Setting the share of Hf replaced by Nb to reach a target mean nearest-neighbour distance in ZrHfZn2 (P4mm)

The aim was a mean nearest-neighbour distance of 2.793 Å for ZrHfZn2 (P4mm), within 0.002 Å, by varying the share of Hf replaced by Nb. Calculations used PBE in VASP 6.6.1. Only 0, 33.3, 66.7 and 100 % are available as settings for the runs.

We started at 66.7 %. This gives 2.782 Å.

The value is too low, and one run does not show which way to go. A run at 100 % gives 2.775 Å.

A straight line through the last two runs reaches the target at about 14 %. The nearest available setting is 0 %, which gives 2.818 Å.

Between 0 % and 66.7 % the result crosses the target, so the next setting is 33.3 %. It gives 2.792 Å.

This is within the tolerance, and the search ends.